# MnB (Pnma): locating a target lattice parameter b as a function of pressure

The pressure required for the lattice parameter b of MnB (Pnma) to reach 2.9827 Å, within a tolerance of 0.0007 Å, is located by a series of PET-OMat-S runs in UPET 0.3.1. The accessible settings were limited to 0, 1.5, 3 and 4.5 GPa, and no intermediate values were considered.

An initial run at 4.5 GPa yields 2.9707 Å.

Because pressure usually shortens the lattice parameters and the current value was too low, 1.5 GPa was chosen for the next run, giving 2.9806 Å.

The direction is confirmed but the distance is too short, so the next run is placed at 0 GPa. It results in 2.9841 Å.

No setting meets the tolerance. The neighbouring settings 0 GPa and 1.5 GPa give results either side of the target of 2.9827 Å, but neither lies close enough. The nearer is 0 GPa, with 2.9841 Å, and a straight line between the two results reaches 2.9827 Å at about 0.6 GPa.